The search covers 11 crystals of four elements, with the goal of a density of 4.69 g/cm³ within 0.20 g/cm³. One candidate at a time is calculated with MACE-MPA-0, run in MACE.

The following table lists the candidates together with their known mean atomic mass.

| candidate | structure | mean atomic mass (u) |
|---|---|---|
| GaInSbAs | R3m | 95.3 |
| Sr2ZrTiO6 | I4/m | 41.0 |
| In3AgAu2Sn6 | Cm | 129.9 |
| ZrTaNb2N4 | P3m1 | 64.3 |
| MgCd2CoO4 | Cm | 46.5 |
| HfSi2GeO8 | Immm | 36.3 |
| NbVCN | Pm | 42.5 |
| Cd2Ge2Sb3P | C2 | 95.8 |
| Co2Ni2PdPt3 | P4mm | 115.9 |
| Sc6AlGaN8 | Pmm2 | 29.9 |
| BaGe3SnO9 | P-6c2 | 44.1 |

Among crystals of four elements, a higher mean atomic mass has mostly gone together with a higher density in earlier results, and the search uses this as a guide.

The search starts with Sr2ZrTiO6. Its calculated density is 5.12 g/cm³. As the result exceeds the target, we turn to a crystal with a lower mean atomic mass, namely HfSi2GeO8 (36.3 u), which yields 6.31 g/cm³. The result for HfSi2GeO8 went in the opposite direction to what the rule of thumb suggests, so the mean atomic mass is not the whole story. We go on with the search. Since the last result is too high, Sc6AlGaN8 is chosen next for its lower mean atomic mass of 29.9 u. The calculation gives 4.55 g/cm³. That value is close enough to the target of 4.69 g/cm³, so this crystal is the one sought.